# Tuning the mean nearest-neighbour distance of NiCu2Ag3Sn2 (Pmm2) by biaxial strain in the (001) plane

Search over biaxial strain in the (001) plane for NiCu2Ag3Sn2 (Pmm2). Target mean nearest-neighbour distance: 2.675 Å within 0.003 Å. Each run is a PBEsol calculation in VASP 6.6.1. Calculations can be done for -2.25, -1.5, -0.75 and 0 % and for no other settings.

At 0 %, the first calculation gives 2.703 Å. The result is too high. From physics, stretching a crystal usually moves its atoms apart. That points to −1.5 % as the next setting. −1.5 % gives 2.683 Å.

A straight line through the last two runs reaches the target at about −2.10 %. The nearest available setting is −2.25 %. It gives 2.670 Å. The target of 2.675 Å is not met by any setting. It lies between the results for −2.25 % and −1.5 %. Both miss the tolerance. −2.25 % gives the closest value, 2.670 Å. Interpolation suggests about −1.96 %.